We search 12 crystals of space group P4_2/mnm for a mean nearest-neighbour distance of 2.4405 Å, within 0.0200 Å, calculating one candidate at a time with PBEsol in VASP 6.6.1. Here is the mean atomic mass for all the candidates, known before we begin:

```
candidate  mean atomic mass (u)
In3Co                       101
RuO2                         44
LuPd4P2                      95
V2MoO6                       33
TiNi4As2                     62
ZrO2                         41
MgO                          20
ZnS                          49
PtO2                         76
PdF2                         48
AlAs                         51
CaNb2O6                      36
```

For crystals of space group P4_2/mnm, earlier results tell us something useful: when the mean atomic mass is higher, the mean nearest-neighbour distance is mostly larger too. So we let the mean atomic mass steer the search.

We start with V2MoO6, and its mean nearest-neighbour distance comes out at 1.9143 Å. The result is below the target, so we go for a higher mean atomic mass. With LuPd4P2, at 95 u, we get 2.4536 Å. This crystal meets 2.4405 Å, and we need to look no further.